For BaTiO3 (cubic perovskite), we look for the pressure that gives a mean nearest-neighbour distance of 2.1747 Å, accepting a deviation of 0.0010 Å. The runs are done with CP2K at the PBE level. The runs can only be carried out at the following settings: 0, 1.5, 3 and 4.5 GPa.

At 0 GPa, the first calculation gives 2.1877 Å.

Known from physics: pressure usually brings the atoms closer together. With the current value too high, the search moves to 3 GPa and obtains 2.1746 Å. This lies within the tolerance around the target of 2.1747 Å, so the search ends after two runs.